Finding the strain along [001] under uniaxial stress that gives Ta2O5 (Pmmn) the wanted effective hole mass

Here we search for the strain along [001] under uniaxial stress that gives Ta2O5 (Pmmn) an effective hole mass of 2.030 mₑ, within 0.020 mₑ. Each run is a calculation with PBEsol in VASP. One practical point before we go on: calculations can be done only at -3, -1.5, 0 and +3 %.

Our first run is at 0 %. It gives 2.167 mₑ. Too high. To see which way the value moves, we need a second run, this time at -1.5 %. It gives 2.037 mₑ. Good, that lies within the tolerance of the target value. The search ends here.